Target: a band gap of 1.39 eV ± 0.01 eV for FeH2O2 (single layer). Parameter varied: biaxial strain in its plane. Method: HSE06, Quantum ESPRESSO 7.5. The crystal structures had been relaxed beforehand with r2SCAN. Only the settings -1, -0.5, 0, +0.5 and +1 % are available for the calculations.

Run 1, at 0 %, gives 1.44 eV. The result lies above the target. A single run cannot indicate the direction of change, so a second is made at −1 %, returning 1.39 eV. That lies within the tolerance, and no further runs are needed.